This section determines, by PET-OMAD-S calculations in UPET, the pressure for which the lattice parameter c of CuIrMo2 (Pmm2) is 4.727 Å, within 0.002 Å. The setting can take only the values 0, 2, 4, 6 and 8 GPa, and no others are available for calculation.

A first calculation at 2 GPa gives a value of 4.746 Å.

At this stage the result was too high. It is known that pressure usually shortens the lattice parameters. Accordingly, the search moved to 4 GPa, where the calculated value was 4.736 Å.

A linear estimate from the last two runs places the target near 5.8 GPa. The closest available setting is 6 GPa, which gives 4.726 Å.

This result lies within the tolerance, and the search ended.

The table below lists each run in the sequence in which it was performed.

```
pressure (GPa)  c (Å)
2               4.746
4               4.736
6               4.726
```